Which of 10 films that contain tin comes to a surface energy of 1.50 J/m², within 0.03 J/m², was determined through successive PBEsol calculations in Quantum ESPRESSO, one candidate per run.

The table below lists the candidates together with their mean nearest-neighbour distance, taken from earlier calculations.

| candidate | crystal structure | film | mean nearest-neighbour distance (Å) |
|---|---|---|---|
| Mg2Sn(111) | antifluorite | 11.7 Å | 2.865 |
| SnPb(11-20) | R-3m | 6.8 Å | 3.105 |
| Li2SnO3(100) | Cmc2_1 | 5.0 Å | 1.896 |
| TiSnO4(100) | Pmn2_1 | 9.2 Å | 1.890 |
| ZnSnP2(110) | I-42d | 4.0 Å | 2.354 |
| CdNiSn2(10-10) | P-3m1 | 11.0 Å | 2.601 |
| GeSnPbC(11-20) | P3m1 | 4.0 Å | 2.231 |
| AuPdSn8(010) | C222 | 11.6 Å | 2.770 |
| CsRbSnF6(11-20) | P3m1 | 9.3 Å | 2.179 |
| MgSnO3(0001) | R-3 | 18.8 Å | 2.020 |

The choice was guided by earlier results for films that contain tin, in which a larger mean nearest-neighbour distance usually accompanied a lower surface energy. The initial candidate, GeSnPbC(11-20), has a calculated surface energy of 0.50 J/m². The value being too low, the search turns to TiSnO4(100), which has a smaller mean nearest-neighbour distance (1.890 Å). Its calculated value is 1.51 J/m². Its result meets the target of 1.50 J/m² within the tolerance, which identifies it as the crystal sought.